Here, PET-OMat-S calculations in UPET locate the biaxial strain in the (001) plane that gives CaSO4 (Cmcm) a density of 2.887 g/cm³ to within 0.006 g/cm³. Runs are possible at -2.4, -1.6, -0.8 and 0 % only.

The initial setting is 0 %, and the result is 2.850 g/cm³. So far the result is too low, and stretching a crystal usually lowers its density. The next run therefore uses -0.8 % and yields 2.888 g/cm³.

This lies within the tolerance, so the search stops here. An interpolation between the runs puts the exact value of 2.887 g/cm³ near -0.779 %.